# Determination of the share of S replaced by Se at which CdS (zinc blende) attains a prescribed mean nearest-neighbour distance

For CdS (zinc blende), the share of S replaced by Se is sought at which the mean nearest-neighbour distance amounts to 2.6123 Å, with a tolerance of 0.0060 Å. Calculations with SevenNet-0 in SevenNet serve to find it. The settings open to calculation are restricted to 0, 25, 50, 75 and 100 %.

A first calculation is made at 25 %, giving 2.5932 Å.
Because the value is too low and the direction of the required change is not yet known, a second calculation is performed at 50 %. The result is 2.6104 Å.
With this result the target of 2.6123 Å is reached within the tolerance, and the search is ended.